For TaNbSe8 (P422) I wanted the biaxial strain in the (001) plane at which the density reaches 6.62 g/cm³, within 0.01 g/cm³. I searched for it with PBEsol calculations in VASP 6.6.1. Runs can be done at 0, +0.8, +1.6 and +2.4 % and at no other setting.

My first run was at 0 %. It gave 6.80 g/cm³. At this point the result was too high. It is known that stretching a crystal usually lowers its density, and that told me which side to search on. The next setting was +1.6 %, with a result of 6.62 g/cm³. Since this lies within the tolerance, no further runs were needed. The search took two runs in total.